At which share of Pt replaced by Pd does the density of PtGe (Pnma) come to 10.409 g/cm³, within 0.200 g/cm³? We determine this with PBEsol in VASP. Only the settings 0, 25, 50, 75 and 100 % are open to calculation.

We start at 50 % and obtain 11.584 g/cm³. The result exceeds the target, but one run alone does not indicate the direction. A second run at 25 % gives 12.665 g/cm³. Drawing a straight line through the last two results, we expect the target at about 77 %. The nearest setting, 75 %, yields 10.491 g/cm³. With this value inside the tolerance, no further run is needed.